A formation energy of −2.0426 eV/atom, within 0.0800 eV/atom, is the target for a search among 11 crystals that contain vanadium. The calculations use PBEsol in VASP, one candidate after another. Known values of the mean atomic mass for all candidates:

\begin{tabular}{lr}
\hline
candidate & mean atomic mass (u) \\
\hline
TaVO5 (P4/nmm) & 44.6 \\
VMo3N4 (P6\_3/mmc) & 49.4 \\
V7Cu (I4/mmm) & 52.5 \\
VCu3S4 (P-43m) & 46.2 \\
ZrV2 (I4/mmm) & 64.4 \\
Ti2NbVSe8 (Pmmm) & 72.6 \\
V6As5P (P-62m) & 59.3 \\
VCr2O4 (spinel) & 31.3 \\
MgVAsO6 (Cm) & 27.4 \\
V2AuBiO6 (Pmm2) & 60.4 \\
ScVAs2 (R-3m) & 61.4 \\
\hline
\end{tabular}

The search is guided by a trend seen in earlier results for crystals that contain vanadium: where the mean atomic mass is higher, the formation energy is mostly higher as well.

For the first candidate, VMo3N4, the formation energy comes out as −0.7893 eV/atom.

Since the value lies above the target, VCr2O4 is chosen next for its lower mean atomic mass of 31.3 u. It yields −1.8693 eV/atom.

Drawing a straight line through the last two results gives a mean atomic mass of about 28.4 u. MgVAsO6, with 27.4 u, lies nearest and yields −2.0471 eV/atom.

This crystal meets the target of −2.0426 eV/atom within the tolerance and is the one that was looked for.